## Which of the crystals of space group R-3m has the desired transverse speed of sound?

Which of 15 crystals of space group R-3m has a transverse speed of sound of 1.7 km/s, within 0.2 km/s? The transverse speed of sound is calculated with PBEsol in VASP, one candidate at a time. The mean atomic mass is already known for each candidate and is listed in the following table.

```
candidate	mean atomic mass (u)
Sc3Zn2GaO8	33.10
K4SeS	44.57
YMg2B6	22.49
KCoO2	32.51
RbN3	31.87
Mg3ZnO4	25.29
Ca2NCl	32.40
TaNbC2	74.47
AlAg	67.43
ZrSi5N8	24.55
VAlC2	25.49
Ba2CuIO2	82.85
YScIn2N4	52.44
CsYS2	71.48
Sc2AsSe	60.95
```

For crystals of space group R-3m, earlier work suggests a general tendency: where the mean atomic mass is higher, the transverse speed of sound is mostly lower. The search makes use of this. The first calculation, for KCoO2, yields 4.1 km/s. With the value above the target, AlAg is chosen for its higher mean atomic mass of 67.43 u. Its result is 2.4 km/s. A linear estimate from the last two results gives a mean atomic mass of about 81.81 u. Ba2CuIO2 is nearest among those left. Its mean atomic mass is 82.85 u, and it gives 1.7 km/s. This crystal is therefore the one sought, and the search ends here.